# Selecting one of the crystals of space group R3 that contain oxygen by its band gap

This experiment searches 14 crystals of space group R3 that contain oxygen for a band gap of 4.00 eV, with a tolerance of 0.09 eV. The band gap of each candidate is obtained separately with HSE06 in VASP 6.6.1. The structures used here come from an earlier relaxation carried out with PBE.

Already available for all candidates is the mean atomic mass, tabulated below.

```
candidate	mean atomic mass (u)
TaNbCu2O6	50
Y2AlInO6	42
TiCd2GeO6	44
ScFeBi2O6	61
ZnCdSiGeO6	37
Mg2TiGeO6	27
ZnCdGeSnO6	47
LaScBi2O6	70
AlGaIn2O6	42
Al3GaIn4O12	40
Na2TaNbO6	42
MgZnCd2Sn4O12	49
Li2ZrTeO6	33
Al3GaO6	25
```

For crystals of space group R3 that contain oxygen, previous results show that the band gap is mostly smaller where the mean atomic mass is higher. The next candidate is chosen with this in mind.

1. The calculation of TaNbCu2O6, as first candidate, yields 1.72 eV.
2. The result falls short of the target. The next candidate therefore has a lower mean atomic mass: Al3GaO6 (25 u), which gives 6.40 eV.
3. On a linear estimate the target corresponds to a mean atomic mass of about 38 u. Among those left, ZnCdSiGeO6 lies closest with 37 u. Its result is 3.93 eV.

This crystal is therefore the one sought, and no further candidates are examined.